## Finding the pressure that gives Zr2ZnInNi (Cmmm) the wanted density

Task: find the pressure at which the density of Zr2ZnInNi (Cmmm) reaches 8.532 g/cm³, within 0.030 g/cm³. Each trial is a PET-OMAD-S calculation in UPET 0.3.1. Runs can only be set up at the following settings: 0, 2.5, 5 and 10 GPa.

The first run, at 0 GPa, gives 7.902 g/cm³.

So far the result is too low, and it is known that pressure raises the density. The search therefore continues with 5 GPa and obtains 8.228 g/cm³.

A straight line through the last two runs reaches the target at about 9.7 GPa. The nearest available setting is 10 GPa, which gives 8.525 g/cm³.

With this, the result is within the tolerance and we stop after three runs.